We want a crystal among 13 crystals of three elements whose refractive index is 2.03 to within 0.05. Each candidate is calculated separately with r2SCAN in the unnamed plane-wave code. The table lists the minimum direct gap of each candidate, taken from earlier calculations.

```
candidate,minimum direct gap (eV)
MgSiO3 (Cmcm),6.0
MgGeO3 (Cmcm),3.7
Ge3SnO8 (Immm),2.1
ZnGa2O4 (spinel),3.4
SiSnC2 (P3m1),2.6
Na3NbO8 (I-42m),3.2
Si2GeN4 (P1),4.4
ThRb2F6 (P-62m),7.2
ZrZnN2 (P3m1),3.1
CaHfF6 (Fm-3m),8.3
Cs2PtCl6 (Fm-3m),2.3
LiGaSe2 (I-42d),2.7
LiBiO3 (R-3),1.9
```

Among crystals of three elements, a larger minimum direct gap has mostly gone with a lower refractive index in earlier results, and the search uses this.

The search starts with Cs2PtCl6, which yields 1.73. This is too low, so the next candidate has a smaller minimum direct gap: LiBiO3, at 1.9 eV. It gives 2.12. A linear estimate from the last two results places the target near a minimum direct gap of 2.0 eV. The closest candidate left is Ge3SnO8, at 2.1 eV, which yields 2.02. This is the crystal the search was looking for. It took three runs.